**A search by minimum direct gap among crystals that contain silicon**

The task: among 15 crystals that contain silicon, find a crystal with a minimum direct gap of 1.1 eV, within 0.2 eV. VASP with PBEsol calculates one candidate after another. We know the mean nearest-neighbour distance of each candidate from earlier calculations, and the table shows these values.

```json
[
  {"candidate": "SiCO4", "structure": "P2", "mean nearest-neighbour distance (Å)": 1.45},
  {"candidate": "SnSiO4", "structure": "P6_3", "mean nearest-neighbour distance (Å)": 1.67},
  {"candidate": "Mg3CdSi2Ge2N8", "structure": "P1", "mean nearest-neighbour distance (Å)": 1.86},
  {"candidate": "SiO2", "structure": "P6_522", "mean nearest-neighbour distance (Å)": 1.61},
  {"candidate": "Zn2SiGeP4", "structure": "Pc", "mean nearest-neighbour distance (Å)": 2.28},
  {"candidate": "ZrSiO4", "structure": "P2_1/m", "mean nearest-neighbour distance (Å)": 1.74},
  {"candidate": "ZnGa6SiN8", "structure": "P-42m", "mean nearest-neighbour distance (Å)": 1.87},
  {"candidate": "SiO2", "structure": "I4/mmm", "mean nearest-neighbour distance (Å)": 1.61},
  {"candidate": "ZrNb2Si3O12", "structure": "P1", "mean nearest-neighbour distance (Å)": 1.69},
  {"candidate": "Si3Ge2SnN8", "structure": "C2/m", "mean nearest-neighbour distance (Å)": 1.86},
  {"candidate": "Sr2Si", "structure": "Pnma", "mean nearest-neighbour distance (Å)": 3.17},
  {"candidate": "SnSiO4", "structure": "P6_3mc", "mean nearest-neighbour distance (Å)": 1.66},
  {"candidate": "Zr3SiO8", "structure": "P-4m2", "mean nearest-neighbour distance (Å)": 1.99},
  {"candidate": "YNbSiGeO8", "structure": "I-4m2", "mean nearest-neighbour distance (Å)": 1.77},
  {"candidate": "MgSiSeC", "structure": "R3m", "mean nearest-neighbour distance (Å)": 2.01}
]
```

Among crystals that contain silicon, a larger mean nearest-neighbour distance mostly goes with a smaller minimum direct gap, as earlier results show. The search uses this to choose its candidates.

Starting with YNbSiGeO8, we find a minimum direct gap of 3.1 eV.

This is too high, so the next candidate has a larger mean nearest-neighbour distance: Zn2SiGeP4, with 2.28 Å. It gives 1.2 eV.

That matches the target of 1.1 eV, and the search stops after two runs.